The aim is to find the strain along [0001] under uniaxial stress at which the mean nearest-neighbour distance of InAlN2 (P3m1) reaches 1.998 Å, within 0.002 Å. Calculations with PET-OMat-S in UPET are used to answer this. Calculations are available only at the settings -1.5, 0, +1.5 and +3 %.

The search begins at 0 %, where the result is 1.987 Å. At this stage the value was too low. It is known that stretching a crystal usually moves its atoms apart. The search therefore turned to +3 %, and the result was 2.004 Å. From the last two runs, a linear estimate puts the target at roughly +1.9 %. At +1.5 %, the nearest setting available, the result is 1.995 Å. No available setting meets the tolerance. The settings +1.5 % and +3 % are neighbours, and the target of 1.998 Å lies between their results, but neither result is close enough. The closer of the two is +1.5 %, with 1.995 Å. A straight line between the two results reaches the target at about +2.0 %.